For MgGaInO4 (R3m), we seek the biaxial strain in the (0001) plane at which the band gap comes to 1.995 eV within 0.010 eV, using PBEsol calculations in Quantum ESPRESSO. Calculations are available only at -1.6, -0.8, 0, +0.8 and +1.6 %, so the answer must be chosen from these settings.

Starting at 0 % gives 2.093 eV. The result lies above the target, but one run cannot tell which way the setting should move. A run at -0.8 % gives 2.140 eV. From a linear estimate based on the last two runs, the target should lie near +1.67 %. The run at +1.6 %, the nearest available setting, gives 1.991 eV. The target of 1.995 eV is thereby reached within the tolerance, after three runs in total.

The table below lists all runs described above, in the order in which they were performed.

| strain (%) | band gap (eV) |
|---|---|
| 0 | 2.093 |
| -0.8 | 2.140 |
| 1.6 | 1.991 |